The aim is to identify, among 12 crystals that contain tantalum, a crystal whose density of states near the Fermi level is 0.733 states/eV per atom within 0.030 states/eV per atom. Candidates are calculated sequentially with PBEsol, using Quantum ESPRESSO. For each candidate, the volume per atom from earlier calculations is given in the following table.

| candidate | structure | volume per atom (Å³) |
|---|---|---|
| TaRuWMo | F-43m | 15.39 |
| TiTa2CN2 | P-6m2 | 10.51 |
| Ta2NbCN2 | Amm2 | 11.44 |
| Ta2NbCN2 | P-6m2 | 10.82 |
| TiTa2Mo2C5 | I4/mmm | 10.41 |
| TaRe2 | CdI2 type | 15.47 |
| YTaBe2Si2 | P-3m1 | 14.49 |
| TaAlAgRu | F-43m | 15.47 |
| Sr2TaFeO6 | P4/mmm | 12.31 |
| Ta2Nb | CdI2 type | 18.11 |
| TaAl6W | P4/mmm | 15.26 |
| TaNi2Pb | Heusler | 14.86 |

For crystals that contain tantalum, earlier results indicate that the density of states near the Fermi level is mostly higher where the volume per atom is larger. This trend is used to select the next candidate.

The first candidate is YTaBe2Si2, with a calculated density of states near the Fermi level of 0.185 states/eV per atom. As the result lies below the target, Ta2Nb is chosen next for its larger volume per atom of 18.11 Å³. It yields 1.294 states/eV per atom. This is above the target, so a crystal with a smaller volume per atom is taken next: TaNi2Pb, with a volume per atom of 14.86 Å³. It gives 0.465 states/eV per atom. The result is too low. The next candidate therefore has a larger volume per atom: TaRe2, at 15.47 Å³, which gives 0.761 states/eV per atom. The value is within the tolerance of the target, so this is the crystal that was looked for, and four runs were needed.